Which of these 16 point defects in crystals that contain carbon has a substitution energy of 1.437 eV, within 0.200 eV? We find out by calculating one candidate after another with r2SCAN+rVV10 in the unnamed plane-wave code.

The table lists the change in volume per atom of every candidate, taken from earlier calculations.

```
candidate  crystal structure                      defect  change in volume (%)
Ta4NbC4                 I4/m   S-doped, cell of 36 atoms                 2.218
SrC2                  I4/mmm  La-doped, cell of 24 atoms                -2.089
YC2                   I4/mmm   N-doped, cell of 24 atoms                -0.837
Ta2Nb2C3                 R3m  Mo-doped, cell of 28 atoms                -0.704
TiW2CN2                P-6m2  Mo-doped, cell of 24 atoms                -0.078
GeSn6C5                 P3m1  As-doped, cell of 36 atoms                 3.873
Ti3VAl2C2               P3m1  Hf-doped, cell of 32 atoms                 1.293
Cr23C6                 Fm-3m  Fe-doped, cell of 29 atoms                -0.375
Al6C3N2                 R-3m  Ga-doped, cell of 44 atoms                 0.242
Si3PbC4                 P3m1  Ta-doped, cell of 32 atoms                -1.546
ZrTa2C3                P-3m1   V-doped, cell of 24 atoms                -2.394
Ti2Te2C               I4/mmm  Sb-doped, cell of 25 atoms                -0.425
Al4C3                   R-3m  As-doped, cell of 63 atoms                 2.624
HfSiC2                  P3m1  Ga-doped, cell of 72 atoms                 0.397
C                       R-3m   P-doped, cell of 64 atoms                 4.253
ZnCN2                  I-42d  As-doped, cell of 32 atoms                 5.349
```

The choice is guided by earlier results for point defects in crystals that contain carbon, in which a larger change in volume per atom mostly meant a higher substitution energy. The first run, for As-doped Al4C3, gives 3.129 eV. Since that is too high, we pick a crystal with a smaller change in volume per atom, namely Ga-doped HfSiC2 at 0.397 %. It gives 1.844 eV. A straight line through the last two results puts the target at a change in volume per atom of about -0.308 %. Of the candidates left, Fe-doped Cr23C6 comes nearest, at -0.375 %, and gives -0.368 eV. On a straight line through the last two points, the target needs a change in volume per atom of roughly 0.255 %. Nearest among those left: Ga-doped Al6C3N2, at 0.242 %. It gives 1.258 eV. This is the crystal that was sought, with a value matching 1.437 eV.